For Th3Ge2 (P4/mbm), the biaxial strain in the (001) plane is sought that yields a volume per atom of 26.01 Å³, with a tolerance of 0.03 Å³. Answers are obtained from PET-OMat-S calculations carried out with UPET 0.3.1. Calculations could be carried out only at -2.25, -1.5, -0.75 and 0 %.

We begin at 0 %, which gives 26.69 Å³.
The value obtained so far is too high. Since stretching a crystal usually gives it more volume, the next run used -1.5 %, which gave 26.23 Å³.
From a linear estimate through the last two points, the target is expected near -2.22 %. We therefore run at -2.25 %, the closest available setting, and obtain 26.00 Å³.
The value thus meets the target of 26.01 Å³ within the stated tolerance, and the search ends here after three runs.